# Selection of crystals of space group C2/m by minimum direct gap

The question was which of 13 crystals of space group C2/m had a minimum direct gap of 2.44 eV, within 0.20 eV. The minimum direct gap was calculated for one candidate at a time with HSE06@PBE in GPAW 26.7.0. Structural relaxation had been done beforehand with PBEsol. The candidates are listed below with their known mean atomic mass.

```
candidate     mean atomic mass (u)
Sr3Nb4Pb3S16                  68.0
PbSbS2Br                      94.6
RbK5Cl6                       41.1
KHgSe                        106.2
YAl6GaN8                      27.0
K2BaSnO4                      49.8
LaTaGe2O6                     56.1
RbTaO3                        62.9
PbGeO3                        65.6
Pb7TeSe6                     146.6
SnPb4Te5                     158.6
In2Si2O7                      36.2
SnPb3Te2Se2                  144.2
```

Among crystals of space group C2/m, a higher mean atomic mass had mostly gone with a smaller minimum direct gap in earlier results. The choice was guided by this.

The first candidate was LaTaGe2O6, whose minimum direct gap came out as 3.53 eV.

A candidate with a higher mean atomic mass was needed because the result was too high. Sr3Nb4Pb3S16, with 68.0 u, gave 2.64 eV.

The search ended here, since this was the crystal that had been sought.